Among 11 crystals that contain indium, I look for a volume per atom of 10.557 Å³ within 0.500 Å³. Each candidate is calculated in turn with PET-OMAD-S in UPET.

The mean atomic mass is already known for every candidate and is listed below.

```
candidate	structure	mean atomic mass (u)
ScAlGaInO6	R3	35.25
Al3GaIn4N8	P3m1	45.13
ZrHfIn2Si2	P-3m1	92.59
Ga4In3As7	R3m	81.99
InAgSe2	P4/nmm	95.16
GaIn3P4	P-4m2	67.26
AlIn3P4	R3m	61.92
InB2P3	I-4m2	38.23
InF3	R-3c	42.95
Al2InSb3	P3m1	89.01
Al3In5AsP7	Cm	59.17
```

For crystals that contain indium, earlier results indicate that the volume per atom is mostly larger where the mean atomic mass is higher. This guides my choice. I start with InAgSe2, whose volume per atom comes out as 21.862 Å³. With the result above the target, I move to Al3In5AsP7, whose mean atomic mass of 59.17 u is lower. The calculation gives 23.711 Å³. With Al3In5AsP7, the value moved away from the target. Evidently the mean atomic mass is not the only factor at play. Since the value is too high, the next candidate should have a lower mean atomic mass. I take ScAlGaInO6 (35.25 u), which yields 10.406 Å³. The value agrees with 10.557 Å³ within the tolerance, so this crystal is the answer to the search.